This experiment determines, with PBE in VASP, the strain along [1-100] under uniaxial stress at which Si3N4 (P6_3/m) has a maximum zone-centre phonon frequency without LO shift within 1.00 cm⁻¹ of 1014.06 cm⁻¹. The protocol allows calculations at 0, +1.2, +2.4 and +3.6 % and at no intermediate or further settings.

Run 1, at 0 %, gives 1027.59 cm⁻¹. The first run used an end setting of the range and its result was too high, so only settings on one side remain. The next is +2.4 %, which gives 1014.59 cm⁻¹. That lies within the tolerance, and no further runs are needed.